# On the strain along [001] under uniaxial stress required for a prescribed density of TaMoAs2Cl2 (Cm)

Calculations with PBE+D3(BJ) in GPAW are used to find the strain along [001] under uniaxial stress at which the density of TaMoAs2Cl2 (Cm) is 7.494 g/cm³, within 0.020 g/cm³. The set of settings at which runs are possible is limited to -2.4, -1.2, 0, +1.2 and +2.4 %.

A first calculation at 0 % gives 7.445 g/cm³. The current value is too low. It is known that stretching a crystal usually lowers its density. The search therefore moves to -1.2 %, which yields 7.503 g/cm³.

With this result inside the tolerance, the search ends. Interpolation between the runs places the setting for exactly 7.494 g/cm³ at about -1.01 %.